Which of 9 crystals that contain nitrogen has an effective electron mass of 0.228 mₑ, within 0.020 mₑ? The effective electron mass is calculated with WC in Quantum ESPRESSO, one candidate at a time.

The following table lists the minimum direct gap for every candidate, taken from earlier calculations.

```
candidate  structure  minimum direct gap (eV)
AgNO3            R3m                    2.088
ScInN2        P4/mmm                    0.795
B2PN          Pmc2_1                    0.870
Al2PN         Pmc2_1                    0.622
ZnSiN2          P3m1                    0.691
CuCSN         P6_3mc                    2.258
B2PN           P-4m2                    0.327
BaSrIN           R3m                    1.498
NaN3            R-3m                    4.449
```

Earlier results for crystals that contain nitrogen show that those with a larger minimum direct gap mostly have a larger effective electron mass. This guides the choice among the candidates.

For the first candidate, NaN3, the effective electron mass comes out as 1.501 mₑ. The result is too high. A crystal with a smaller minimum direct gap follows, ZnSiN2 at 0.691 eV, and gives 0.225 mₑ. Its result meets the target of 0.228 mₑ within the tolerance, and the search among the crystals ends.